Using LAK in VASP, I calculated the minimum direct gap for one candidate at a time, to find which of 13 single layers that contain sulfur reaches 2.4 eV within 0.1 eV.

The table below lists the mean nearest-neighbour distance of each candidate, as known from earlier calculations.

| candidate | mean nearest-neighbour distance (Å) |
|---|---|
| WS2 | 2.4250 |
| BiSbTe2S | 2.9810 |
| Bi2S3 | 2.8092 |
| ZrSeS | 2.6326 |
| HfSeS | 2.6023 |
| Ge2SeS3 | 2.4411 |
| ScGe2SbS5 | 2.6767 |
| SnSeS | 2.6489 |
| ScSbTe2S | 2.8467 |
| GeS2 | 2.2470 |
| GeSeS | 2.4854 |
| PtS2 | 2.4047 |
| InSbTe2S | 2.8959 |

The search was guided by a trend seen in earlier results for single layers that contain sulfur, namely that a larger mean nearest-neighbour distance mostly comes with a smaller minimum direct gap.

The first calculation, for SnSeS, gave 2.0 eV.

To bring the value up, the next crystal needed a smaller mean nearest-neighbour distance. I took Ge2SeS3, with 2.4411 Å, and the result was 1.0 eV.

The result for Ge2SeS3 moved away from the target, against the rule of thumb, so the mean nearest-neighbour distance is evidently not all that counts. I continued the search nonetheless. To bring the value up, the next crystal needed a smaller mean nearest-neighbour distance. I took GeS2, with 2.2470 Å, and the result was 2.3 eV.

This crystal is therefore the one sought, found after three runs.